This section shows how to search a set of 12 films that contain silicon for a work function of 4.795 eV, within 0.020 eV. The work function of each candidate is calculated in turn with PBEsol in VASP 6.6.1.

For each candidate, the mean nearest-neighbour distance is known from earlier calculations and is shown below.

```
candidate     crystal structure    film  mean nearest-neighbour distance (Å)
ZrSi2(001)                 Cmcm   5.5 Å                               2.5303
CrSi2(0001)              P6_422   6.3 Å                               2.3990
ZrCuSi2(100)             P4/nmm   7.4 Å                               2.4448
NiIrSi2(100)             Pmn2_1   3.4 Å                               2.2305
NaSi2(001)               P4_132   8.0 Å                               2.5696
CrCo2Si(110)            Heusler   5.9 Å                               2.3425
MoSiGe(110)                I4mm   6.9 Å                               2.5642
WSi2(001)                I4/mmm   7.8 Å                               2.5483
Re2Si(101)               I4/mmm  11.1 Å                               2.5109
CoSi(001)                 P2_13   4.4 Å                               2.2688
HfPtSi(010)                Pnma   3.9 Å                               2.5321
TaSiAs(100)              P4/nmm   3.5 Å                               2.4671
```

Earlier results for films that contain silicon show that those with a larger mean nearest-neighbour distance mostly have a smaller work function. We use this trend to guide our choice. The first candidate is MoSiGe(110), with a calculated work function of 4.284 eV. The result falls short of the target. Following the rule of thumb, we move to a smaller mean nearest-neighbour distance and calculate ZrCuSi2(100), whose mean nearest-neighbour distance is 2.4448 Å. The result is 4.382 eV. The result lies below the target. We therefore turn to CrCo2Si(110), which has a smaller mean nearest-neighbour distance of 2.3425 Å, and obtain 4.803 eV. This is the crystal we were looking for, and the search ends here after three runs.